## Finding the right biaxial strain in the (001) plane for a chosen strain normal to the plane in Li2CdSiO4 (C2/m)

At which biaxial strain in the (001) plane does the strain normal to the plane of Li2CdSiO4 (C2/m) reach −1.2 %, within 0.1 %? Calculations with PBE in CP2K 2026.2 can answer this. Runs were possible at a fixed set of settings only. These were -2.4, -1.2, +1.2 and +2.4 %.

A first calculation at −1.2 % gives 0.7 %.

The current value is too high. Here the physics helps, since a crystal that is stretched in a plane usually gets thinner across it. The next setting is therefore +2.4 %. It gives −1.2 %. That meets the target of −1.2 %, so the search is over.